This study identifies, by calculation, the strain along [001] under uniaxial stress required for the volume per atom of Ni5Ge3 (C2/c) to equal 11.92 Å³ within 0.01 Å³. All runs use PET-OMAD-S as implemented in UPET. No settings other than -2, -1, 0, +1 and +2 % were included in the calculations.

The first calculation, at -2 %, gives 11.88 Å³. The result to date is too low. It is established that stretching a crystal usually gives it more volume, so the search continues with 0 %, for which a value of 11.96 Å³ is obtained. The last two runs, joined by a straight line, indicate a setting of about -1.0 %. The nearest available choice is -1 %, returning 11.92 Å³. As this matches 11.92 Å³ within the tolerance, the procedure is complete after three runs.